Among 13 crystals of space group C2/m, a crystal with a band gap of 7.09 eV (tolerance 0.30 eV) is sought. Each candidate is calculated separately with PBE0 in the unnamed code. The crystal structures were relaxed beforehand with PBE.

The following table gives the mean atomic mass of every candidate, which is available in advance.

```
candidate  mean atomic mass (u)
Sc3InN4                      38
Ca4TaPS8                     45
Ca4NbPS8                     39
ZrTiZn2O6                    37
MgSnO3                       38
V2Cd2O7                      40
Sc4AlInN6                    34
MgGeO3                       29
MgSiO3                       20
HfTiZn2O6                    45
YSc2N3                       37
ZnCd3O4                      58
Al2O3                        20
```

For crystals of space group C2/m, earlier results indicate that mean atomic mass and band gap mostly move in opposite directions: a higher mean atomic mass goes with a smaller band gap. This relation is used to select candidates.

Starting with Sc4AlInN6, the calculation yields a band gap of 2.73 eV. Since the value falls short of the target, the search moves to a lower mean atomic mass. MgSiO3, at 20 u, gives 7.05 eV. The value lies within the tolerance around the target of 7.09 eV, so this crystal is the one sought.